# A step-by-step screen of crystals of space group P4/mmm for a wanted shear modulus

Suppose we need a crystal with a shear modulus of 40.98 GPa, within 5.00 GPa, and we have 11 crystals of space group P4/mmm to choose from. The shear modulus is calculated with r2SCAN in VASP, one candidate at a time.

The table below lists the formation energy of all candidates, taken from calculations done earlier.

| candidate | formation energy (eV/atom) |
|---|---|
| ZrHfC2 | -1.1213 |
| In2AsP | -0.1100 |
| CuGePF | -0.5825 |
| CuPbPF | -0.6724 |
| MnIn2 | -0.0435 |
| NiAu2Sn | 0.0605 |
| WTeO6 | -1.5724 |
| CuSnPF | -0.7300 |
| NiSi | -0.2581 |
| TaPd | -0.2779 |
| BaCaZr2O6 | -3.5540 |

A helpful pattern comes from earlier results for crystals of space group P4/mmm: when the formation energy is higher, the shear modulus is mostly lower. We use this to decide where to look.

The first candidate is CuPbPF, and the calculation gives a shear modulus of 32.08 GPa. To bring the value up toward the target, we pick a crystal with a lower formation energy, namely CuSnPF with -0.7300 eV/atom. It yields 42.09 GPa. That is close enough to 40.98 GPa, which makes this crystal the one we wanted. We needed two runs to find it.